This section identifies a crystal among 15 films that contain oxygen whose ionisation energy equals 7.5 eV within 0.1 eV. Each candidate is calculated in turn with RPBE in VASP. A preceding relaxation with PBEsol provides the crystal structures used here. For each candidate, the band gap is known from earlier calculations, as the following table shows.

| candidate | crystal structure | film | band gap (eV) |
|---|---|---|---|
| HfO2(100) | Pca2_1 | 10.4 Å | 4.23 |
| PtGeO3(010) | Cc | 17.6 Å | 0.45 |
| Sc2TaNbO8(001) | Immm | 3.4 Å | 2.14 |
| Ba2LaTaO6(010) | C2/m | 12.1 Å | 2.32 |
| Ti5S2O8(001) | – | 12 Å, S at the surface | 0.97 |
| Hf3Ge2O10(001) | – | 8 Å, Ge at the surface | 2.67 |
| YTaO4(010) | P2_1/c | 4.9 Å | 4.46 |
| Cu2O(111) | Pn-3m | 9.8 Å | 0.57 |
| TaAlO4(010) | C2/c | 10.0 Å | 3.25 |
| Mg3ZnO4(010) | C2/m | 6.0 Å | 1.56 |
| Al4SiO8(001) | C2/m | 7.4 Å | 2.53 |
| GaInO3(001) | C2/m | 11.8 Å | 0.69 |
| Hf3W2O10(001) | – | 8 Å, W at the surface | 0.34 |
| ZrHfO4(110) | I4_1/a | 3.6 Å | 3.73 |
| GeO2(100) | P4_2/mnm | 11.1 Å | 2.11 |

For films that contain oxygen, a larger band gap mostly goes with a higher ionisation energy in earlier results. We use this trend to choose the next candidate.

Mg3ZnO4(010) comes first, with a calculated ionisation energy of 4.6 eV.

Since the result is too low, the next candidate has a larger band gap. YTaO4(010) (4.46 eV) gives 7.5 eV.

The crystal thus meets the target of 7.5 eV, and no further candidate is needed.